The task is to find, among 9 crystals of space group P6_3, a crystal whose band gap is 5.449 eV to within 0.100 eV. Candidates are computed one by one with HSE06@PBE in GPAW 26.7.0. The geometries used here come from an earlier relaxation with PBE. The mean atomic mass is already known for every candidate and is listed below.

| candidate | mean atomic mass (u) |
|---|---|
| NaLiSO4 | 18 |
| SiGeO4 | 27 |
| SiSbAsO7 | 34 |
| GaI3O9 | 46 |
| KLiSO4 | 20 |
| RbAlGeO4 | 36 |
| RbLiSO4 | 27 |
| CsLiSO4 | 34 |
| SnSiO4 | 35 |

Among crystals of space group P6_3, a higher mean atomic mass has mostly gone together with a smaller band gap in earlier results, and we use this to choose.

1. We start with CsLiSO4, whose band gap comes out as 7.154 eV.
2. To bring the value down, we pick GaI3O9, whose mean atomic mass of 46 u is higher. This yields 4.666 eV.
3. The value is below the target, so we turn to a crystal with a lower mean atomic mass. For RbAlGeO4, at 36 u, the result is 5.516 eV.

This result is within the tolerance of the target value, so the search stops, having needed three runs.